Among 14 films with (0001) faces that contain molybdenum, the search looks for a work function of 4.988 eV, allowing 0.050 eV. Each candidate is calculated separately with PBEsol in VASP 6.6.1. Known values of the mean nearest-neighbour distance, from previous calculations, for all candidates:

```
candidate       crystal structure                     film  mean nearest-neighbour distance (Å)
Ru3Mo(0001)              P6_3/mmc                    6.5 Å                                2.588
NbMoSi4(0001)                   –   9 Å, Mo at the surface                                2.510
CrMoSn4(0001)                   –  10 Å, Mo at the surface                                2.770
Co3Mo(0001)              P6_3/mmc                    6.0 Å                                2.441
TlMo3Te3(0001)             P6_3/m                    4.6 Å                                2.742
TlMo3Se3(0001)             P6_3/m                    6.7 Å                                2.644
TaMo4(0001)                  R-3m                   18.2 Å                                2.648
Nb2WMo2(0001)                R-3m                    4.6 Å                                2.490
Mo2As2O(0001)                R-3m                   12.6 Å                                2.098
MoSi2(0001)                P6_222                    6.6 Å                                2.513
MoPb2(0001)                P6_422                    7.6 Å                                2.763
Ta2Co9Mo(0001)               R-3m                   18.4 Å                                2.449
Fe3Mo(0001)              P6_3/mmc                    8.1 Å                                2.443
AlMoSi(0001)               P3_212                    8.8 Å                                2.544
```

Previous results on films with (0001) faces that contain molybdenum indicate that the work function is mostly smaller when the mean nearest-neighbour distance is larger. This trend directs the search.

Run 1: NbMoSi4(0001), with a work function of 4.453 eV. Below target, so the next candidate is Co3Mo(0001), with a smaller mean nearest-neighbour distance of 2.441 Å. It gives 5.099 eV. Linear estimate from the last two results: a mean nearest-neighbour distance of about 2.453 Å. The closest remaining candidate is Ta2Co9Mo(0001), at 2.449 Å. Result: 5.005 eV. With this result inside the tolerance, the crystal is identified and the search is complete after three runs.